Finding the right ionisation energy among films that contain selenium

Among 11 films that contain selenium, one was sought with an ionisation energy of 4.361 eV, within 0.070 eV. The PBEsol calculations, run in VASP 6.6.1, took one candidate at a time. The band gap of the candidates had been calculated before, and the values appear in the table below.

| candidate | crystal structure | film | band gap (eV) |
|---|---|---|---|
| MgCd3Se3S(11-20) | R3m | 4.2 Å | 2.20 |
| SnPb2Te2Se(10-10) | P-3m1 | 11.5 Å | 0.30 |
| Cd3TeSeS(010) | Cm | 4.3 Å | 2.02 |
| Mg6Te5Se(10-10) | P-3m1 | 7.1 Å | 0.93 |
| In4CdP4Se(11-20) | R3m | 4.2 Å | 1.73 |
| RbLiSe(100) | P4/nmm | 6.8 Å | 1.86 |
| Zn5SeS4(010) | Cm | 3.8 Å | 2.76 |
| GeSnTeSe(010) | Cm | 8.4 Å | 0.49 |
| NaBiSeS(11-20) | R3m | 4.1 Å | 2.10 |
| SnPbSe2(11-20) | R-3m | 8.5 Å | 0.78 |
| Hg5TeSe2S2(100) | Imm2 | 4.3 Å | 0.86 |

Previous calculations on films that contain selenium had shown a tendency for the ionisation energy to be higher when the band gap was larger. That tendency guided which candidate came next.

The search began with Hg5TeSe2S2(100), which gave 5.142 eV.

With the result too high, the next pick was SnPb2Te2Se(10-10), whose band gap was smaller at 0.30 eV. It gave 4.398 eV.

This crystal met the target, and the search ended there.